It is asked which of 10 crystals of space group Ima2 has a band gap of 2.171 eV, within 0.100 eV. The band gap is calculated with HSE06 in VASP 6.6.1 for one candidate at a time. All calculations were performed on structures that had been relaxed with r2SCAN beforehand. For all candidates the mean atomic mass is known in advance. The values are given in the following table.

| candidate | mean atomic mass (u) |
|---|---|
| AlIn3SbAsP2 | 79 |
| Mg2SeS | 40 |
| In2Pb2O5 | 80 |
| Sr2In2O5 | 54 |
| GaInTeSe | 98 |
| Tl2SeS | 130 |
| In2TeS | 97 |
| TeSeO4 | 45 |
| In2AsP | 84 |
| Ba2In2O5 | 65 |

Among crystals of space group Ima2, earlier results indicate that the band gap is mostly smaller where the mean atomic mass is higher. The candidates are selected with this in mind.

As the first candidate, TeSeO4 is taken. Its band gap comes out as 4.130 eV. Since the value exceeds the target, a candidate with a higher mean atomic mass is chosen, namely In2AsP (84 u). The calculation yields 0.858 eV. If the last two results are joined by a straight line, the target corresponds to a mean atomic mass of about 68 u. Among the remaining crystals, Ba2In2O5, at 65 u, lies nearest. It yields 2.195 eV. This crystal meets the target of 2.171 eV within the tolerance and is thus the one that was sought. The search required three runs.